Sought: a crystal among 12 crystals that contain gallium with a minimum direct gap of 2.4 eV, to within 0.1 eV. Calculations use G0W0@PBEsol in VASP, one candidate after another. The calculations start from structures already relaxed with PBE.

The table gives the mean atomic mass, already known, for every candidate.

```
candidate	mean atomic mass (u)
AlGa2Sb3 (Imm2)	88.6
Al2GaSb2As (Pm)	73.7
GaInO3 (R32)	46.5
YScGaN3 (P3m1)	40.9
GaAl3N4 (P3m1)	25.8
AlGa2As3 (Imm2)	65.2
GaInP2 (P-4m2)	61.6
Al5GaN6 (P31m)	24.1
Al2GaInO6 (Cm)	33.5
ScGaCu2O4 (P-3m1)	38.2
Ga3AlN4 (P-43m)	36.5
GaP (zinc blende)	50.3
```

Among crystals that contain gallium, a higher mean atomic mass mostly goes with a smaller minimum direct gap, according to earlier results. The choice of candidate follows this.

The first candidate is GaInP2, and its minimum direct gap comes out as 1.4 eV. That lies below the target. Choosing a lower mean atomic mass leads to GaInO3, at 46.5 u, which gives 2.8 eV. A straight line through the last two results puts the target at a mean atomic mass of about 50.8 u. Of those left, GaP comes nearest (50.3 u), and it gives 2.4 eV. This crystal is the one that was looked for, so the search ends here.